Target: band gap of 2.7 eV, tolerance 0.1 eV, among 11 crystals that contain scandium. Band gap is computed per candidate, using PBE in GPAW.

Mean atomic mass, already available, per candidate:

| candidate | mean atomic mass (u) |
|---|---|
| CaSc2CO2 (I4/mmm) | 29.0 |
| Ba2ScNbO6 (Fm-3m) | 50.9 |
| YScP2O8 (I-4m2) | 27.0 |
| Sc2AlRuO6 (I4/m) | 31.4 |
| ScGaN2 (P4/mmm) | 35.7 |
| YSc2AlN4 (C2/m) | 32.7 |
| ScBiSb2Te3Se3 (Pm) | 111.7 |
| Sc2Al5BN8 (P3m1) | 21.7 |
| ScTaS2 (P-6m2) | 72.5 |
| ScInAg2 (Heusler) | 93.9 |
| Sc4InB2N7 (Cm) | 29.6 |

For crystals that contain scandium, a higher mean atomic mass has mostly gone with a smaller band gap in earlier results. That trend steers the selection.

Starting point YSc2AlN4, result 0.4 eV. This lies below the target. A crystal with a lower mean atomic mass is tried next: Sc2Al5BN8, at 21.7 u. The result is 2.7 eV. Match found after two runs: this is the crystal that was sought.